To find the share of I replaced by Br at which BiI (C2/m) has a volume per atom of 38.5 Å³ within 0.3 Å³, runs at several settings are calculated with r2SCAN+D3(BJ) in GPAW. Calculations are available only at 0, 25, 50, 75 and 100 %.

At 25 %, the first calculation gives 39.8 Å³. The result lies above the target. Since one run cannot show the direction, a second one is made at 50 %. It yields 38.4 Å³. That is close enough to the target of 38.5 Å³, and the search stops here. To hit exactly 38.5 Å³, interpolation between the runs suggests a setting of about 48.2 %.